### Tuning the volume per atom of Ti5Si3Ge2 (P2/m) by pressure

Task: find the pressure at which Ti5Si3Ge2 (P2/m) has a volume per atom of 14.869 Å³ ± 0.020 Å³, using r2SCAN in VASP 6.6.1. You can run the calculation at 0, 1.5, 3 and 4.5 GPa, but at no other setting.

We start at 3 GPa and obtain 14.567 Å³. The current result is too low. Because pressure lowers the volume per atom, the step goes to 1.5 GPa. It gives 14.714 Å³.

A linear estimate based on the last two runs gives about -0.1 GPa. The closest setting available is 0 GPa, with 14.873 Å³. That meets the target 14.869 Å³ within the tolerance. Search complete after three runs.